Calculations with PBE, performed in SIESTA 5.4.2, are used to find the pressure at which Na3CuI4 (R-3m) has a lattice parameter a of 4.318 Å, allowing a deviation of 0.006 Å. Calculations are available only at the settings 0, 0.5, 1, 1.5 and 2 GPa.

The initial run is made at 0 GPa and gives 4.432 Å. It is established that pressure usually shortens the lattice parameters. Since the value so far is too high, the search moved to 1 GPa, where the calculation gave 4.370 Å. From the last two runs, a linear estimate puts the target at roughly 1.84 GPa. At 2 GPa, the nearest setting available, the result is 4.320 Å. That result is within the tolerance, and the search is complete after three runs.